### Target mean nearest-neighbour distance in crystals of space group Cm

Which of 11 crystals of space group Cm has a mean nearest-neighbour distance of 2.4398 Å, within 0.0300 Å? We calculate the mean nearest-neighbour distance for one candidate at a time with PBEsol in VASP 6.6.1.

The table lists the mean atomic mass of each candidate. These values are already known.

```
candidate     mean atomic mass (u)
Mg5CdO6                         27
Au2HgSiTe3S                    130
Ag2HgGeTe3Se                   119
FeCo4Pd                         66
AlGa2InSbAs3                    78
TaNbSbAs                       118
Mg3ZnO4                         25
ScSbTe2Se                      100
HfSeS                           97
Mg2Zn2Te3S                      74
CdFeSeS                         70
```

The choice follows a trend seen in earlier results for crystals of space group Cm. When the mean atomic mass is higher, the mean nearest-neighbour distance is mostly larger too.

The search begins with Mg5CdO6, which gives 1.9881 Å. The result is below the target. Next is ScSbTe2Se, whose mean atomic mass is higher, at 100 u. It gives 2.8201 Å. By a straight line through the last two points, the target lies at a mean atomic mass near 67 u. We pick FeCo4Pd, with 66 u. It gives 2.4453 Å. This is the crystal the search looked for.